# Search for the biaxial strain in the (0001) plane that gives GaP (R-3m) the wanted minimum direct gap

For GaP (R-3m), the biaxial strain in the (0001) plane was sought at which the calculated minimum direct gap equals 0.988 eV within 0.020 eV. All runs used PBEsol in VASP. Runs are restricted to 0, +1.2, +2.4 and +3.6 %.

A value of 0.865 eV is obtained in the first run, at +2.4 %. Because the value is too low and one point alone gives no direction, the next run is placed at +1.2 %. It yields 1.001 eV. Since this is within the tolerance, no further runs are needed, and the search is complete after two runs.